# Locating a wanted effective electron mass among crystals of four elements

Among 11 crystals of four elements, the search is for a crystal with an effective electron mass of 0.282 mₑ, within 0.040 mₑ, and the candidates are taken one by one and calculated with PBE using GPAW. For each of the candidates, the minimum direct gap is known from previous calculations, as summarised in the table that follows.

| candidate | structure | minimum direct gap (eV) |
|---|---|---|
| Ag2GePbSe4 | I-4 | 1.01 |
| InAgPCl | P3m1 | 0.82 |
| RbNaSn2I6 | P4/mmm | 0.42 |
| Cs2GePbCl6 | P4/mmm | 1.36 |
| ZrHf2SiO8 | I-4m2 | 4.19 |
| Y2TaNbO8 | P2 | 3.79 |
| NaLaZr2O6 | Pmm2 | 3.77 |
| KCa4AsO3 | P-6m2 | 1.60 |
| ScZn2CuSe4 | I-42m | 1.40 |
| BaTaSbO6 | F-43m | 2.41 |
| Zn4Te2SeS | Cm | 0.93 |

Among crystals of four elements, a larger minimum direct gap has mostly gone together with a larger effective electron mass in earlier results, which provides a guide for the search. For the first candidate, NaLaZr2O6, the result is 0.990 mₑ. Because the value exceeds the target, BaTaSbO6 is tried next, since its minimum direct gap of 2.41 eV is smaller. It returns 0.362 mₑ. The result lies above the target, so the next candidate should have a smaller minimum direct gap. This is KCa4AsO3, whose minimum direct gap is 1.60 eV, and it yields 0.383 mₑ. Against the rule of thumb, KCa4AsO3 takes the value further from the target, so the minimum direct gap evidently does not decide the outcome on its own. The search goes on from here. With the value too high, the next choice is ScZn2CuSe4, which has a smaller minimum direct gap of 1.40 eV and gives 0.289 mₑ. With this result, the crystal in question is identified as the one that was sought, after four runs in total.